In this exercise we search among 10 crystals of space group Imm2 for one whose maximum zone-centre phonon frequency without LO shift is 534 cm⁻¹ within 10 cm⁻¹. Each candidate is calculated in turn with SevenNet-0 in SevenNet.

We start from what earlier calculations have already established, namely the bulk modulus of each candidate, given in the table that follows.

```
candidate	bulk modulus (GPa)
Ti2NbSnO8	184.84
AlGa4As5	59.97
AlGaTlSb3	43.40
Ga3SbAsP	55.14
HfTiRuN3	232.08
TaNbC2	259.72
In3SbAsP	42.52
AlGa2SbAs2	51.78
Al3SbAsP	66.82
CuAuSn2	73.25
```

Earlier results for crystals of space group Imm2 show that those with a higher bulk modulus mostly have a higher maximum zone-centre phonon frequency without LO shift, and we use this to guide the choice among the candidates. First we calculate In3SbAsP and obtain a maximum zone-centre phonon frequency without LO shift of 274 cm⁻¹. That falls short, so we pick a candidate with a higher bulk modulus, namely HfTiRuN3 (232.08 GPa), which yields 536 cm⁻¹. This is the crystal we were looking for, and it took two runs to find it.